Among 14 crystals of space group Cm that contain nitrogen, the search looks for one whose band gap comes to 2.13 eV, give or take 0.09 eV, calculating candidates one by one with r2SCAN in VASP 6.6.1. The geometry of each crystal came from an earlier relaxation with PBE, a method other than the one used for the values here. The table below lists the mean atomic mass of each candidate, which is already known.

```
candidate     mean atomic mass (u)
Al3Ga2InN6                   34.94
Ta2NbCN2                     82.47
Al7InP4N4                    30.23
ZrHf2Ti2N5                   61.40
ScAl2GaIn2N6                 40.19
Zr2HfTiN4                    58.10
Ti2Si2SN4O                   25.60
NaLiSi2Ge2N6                 26.28
Al2InN3                      35.13
ScBN2                        20.95
In2B2PN3                     40.53
Al3Ga3AsN5                   36.26
Y2GaInN4                     52.30
Al2In4P3N3                   54.02
```

Among crystals of space group Cm that contain nitrogen, the mean atomic mass and the band gap tend to move in opposite directions in earlier results, so a higher mean atomic mass points to a smaller band gap. This helps decide where to look.

1. To start with, NaLiSi2Ge2N6 is calculated and gives 3.82 eV.
2. The value lies above the target. A higher mean atomic mass is needed, and Al2In4P3N3, with 54.02 u, gives 0.00 eV.
3. Drawing a straight line through the two latest results suggests a mean atomic mass of roughly 38.55 u. The nearest remaining candidate is ScAl2GaIn2N6, at 40.19 u, which yields 2.07 eV.

This result is close enough to the target of 2.13 eV, which makes this crystal the one sought.